Which of 17 crystals of space group Pm has a formation energy of -1.18 eV/atom, within 0.05 eV/atom? The formation energy is calculated with PBEsol in VASP 6.6.1, one candidate at a time.

Each candidate comes with a known mean atomic mass:

```
candidate     mean atomic mass (u)
NbCo4Ni3Si4                   51.4
Cs2S3N2O3                     43.8
Ti3Ta2WSi2                    93.2
Mg2ZnCdTeSO2                  52.3
Al2In2BiP3                    73.2
Na2Li2ScNbN4                  25.4
SiGe2Sn                       73.0
Au2P3TeI2                    108.5
ZrTi2TaSi4                    60.0
In3Ag5O4                      79.0
Sc2GaBN4                      28.3
HfTa2W3C6                     97.0
Y2GaBSb4                      93.2
CoRu3Si3Ge                    64.9
Pt2Ir2SiGe3                  127.6
TiVSiGe                       49.9
Al6Sb2As3P                    55.1
```

The choice rests on earlier results for crystals of space group Pm, in which a higher mean atomic mass mostly comes with a higher formation energy.

The search starts with HfTa2W3C6, which gives -0.33 eV/atom.

Since the value is too high, Sc2GaBN4 follows, with its lower mean atomic mass of 28.3 u. The result is -1.16 eV/atom.

This crystal is the one that was looked for, so the search ends here.